Here the thickness of a film with (100) faces serves as the setting to be tuned. The goal is a surface energy of 0.24 J/m² for GaSn (I-4m2), within 0.01 J/m², as calculated with PBE in VASP. Only the settings 8.3, 11.1, 13.9 and 16.6 Å are accessible in the calculations.

The search begins at 13.9 Å, which gives 0.28 J/m². The value exceeds the target. A second setting, 8.3 Å, is tried to see how the result responds. It gives 0.41 J/m². The search must go the other way. The run at 16.6 Å gives 0.24 J/m². This result lies within the tolerance, so the search ends here.